## Screening crystals that contain lutetium for a target elastic constant C44

Target: an elastic constant C44 of 22.47 GPa, within 3.00 GPa. Candidates: 12 crystals that contain lutetium. Method: PBEsol in VASP, one candidate at a time.

The table lists the volume per atom of each candidate from earlier calculations.

```
candidate           volume per atom (Å³)
LaLuO3 (P6_3/mmc)                   15.8
Lu2ScAlO6 (R3)                      11.5
LuInCu2 (Heusler)                   16.8
LuAlIn2 (P4/mmm)                    21.4
LuB6 (Pm-3m)                         9.6
LuTe (rock salt)                    26.4
CsLuCl4 (R-3m)                      29.4
LuRh3B (Pm-3m)                      14.0
LuAlN2 (P4/mmm)                     11.1
LuTl3 (Cu3Au type)                  25.0
LuY2ScO6 (P-6m2)                    13.9
LuScO3 (R3m)                        12.8
```

For crystals that contain lutetium, earlier results link the two properties. Those with a larger volume per atom mostly have a lower elastic constant C44. The next candidate is chosen on this basis.

1. The first candidate is CsLuCl4. Its elastic constant C44 comes out as 17.47 GPa.
2. Too low. We pick a candidate with a smaller volume per atom, LuTe (26.4 Å³). The result is 3.24 GPa.
3. LuTe goes the wrong way. The volume per atom alone does not decide the result. We continue. To raise the value, the search moves to a smaller volume per atom and takes LuTl3 (25.0 Å³), which gives 21.58 GPa.

This is the one that was looked for. The search stops after three runs.